## Searching crystals that contain selenium for a wanted effective hole mass

This entry searches 15 crystals that contain selenium for one with an effective hole mass of 0.4 mₑ, allowing 0.1 mₑ. I calculate candidates in turn with rev-vdW-DF2, using Quantum ESPRESSO 7.5.

The minimum direct gap of each candidate is known from earlier calculations and is listed below.

```
candidate     structure  minimum direct gap (eV)
Ge4Te3Se             Pm                     0.51
Ge4SeS3            Imm2                     0.77
HgPbSe2            P3m1                     0.59
HgPbSeS          P6_3mc                     0.63
PtSn2SeS5          P3m1                     1.18
W2Mo2TeSe7         P3m1                     0.86
PtSnP2Se6            C2                     0.75
Ge7SnSe6S2           Pm                     0.88
Ge2Bi2Se5         P-3m1                     0.32
W3MoSe3S5            Pm                     1.31
Ga4TeSe3         P6_3mc                     0.33
Ge4TeSe3         P2_1/m                     0.53
ZrHfSn2Se4S4       P3m1                     0.91
W4SeS7             P3m1                     1.37
In6TeSe2S3           Cm                     0.33
```

The choice is guided by earlier results for crystals that contain selenium. In these, crystals with a larger minimum direct gap mostly also have a larger effective hole mass.

I start with W3MoSe3S5, which gives 0.8 mₑ.

That is too high, so the next candidate should have a smaller minimum direct gap: PtSn2SeS5, with 1.18 eV. It gives 1.6 mₑ.

Against the tendency, PtSn2SeS5 moved the value away from the target. Minimum direct gap is clearly not all that counts. I continue. Since the value is too high, a smaller minimum direct gap is needed. Ge4Te3Se has 0.51 eV and gives 0.1 mₑ.

A linear estimate from the last two results gives a minimum direct gap of about 0.64 eV. The closest remaining candidate is HgPbSeS (0.63 eV). Its result is 1.5 mₑ.

A straight line through the last two results puts the target at a minimum direct gap of about 0.54 eV. Of those left, Ge4TeSe3 comes nearest (0.53 eV). It gives 0.4 mₑ.

That matches the target of 0.4 mₑ, and the search stops after five runs.